### Identification of a crystal with a target band gap among crystals that contain oxygen

Among 13 crystals that contain oxygen, one is to be found whose band gap equals 5.05 eV within a tolerance of 0.10 eV. The candidates are calculated one after another, with RPBE in Quantum ESPRESSO 7.5.

The formation energy of each candidate is known from earlier calculations and is listed in the table below.

```
candidate    structure  formation energy (eV/atom)
ZnO           wurtzite                      -1.338
ZnAl2O4         spinel                      -2.438
ZnO          rock salt                      -1.163
CdAl2O4         spinel                      -2.251
YAlO3             R-3c                      -3.094
YScAl2O6           R32                      -3.022
MgZnAl4O8        F-43m                      -2.616
In2CdO4         spinel                      -1.331
ScAlO3            R-3c                      -2.976
Sc2CdO4         spinel                      -2.703
ZnO           P4_2/mnm                      -1.323
Al2SeO2         I4/mmm                      -1.627
ZnO        zinc blende                      -1.330
```

Earlier results for crystals that contain oxygen show that those with a higher formation energy mostly have a smaller band gap. This is used to guide the choice of the next candidate. The search is begun with In2CdO4, for which 0.97 eV is obtained. Since the result falls short of the target, the next candidate should have a lower formation energy. YAlO3 is chosen (-3.094 eV/atom), and 5.11 eV is obtained. The value of 5.11 eV for YAlO3 is close enough to the target, so no further candidates are calculated.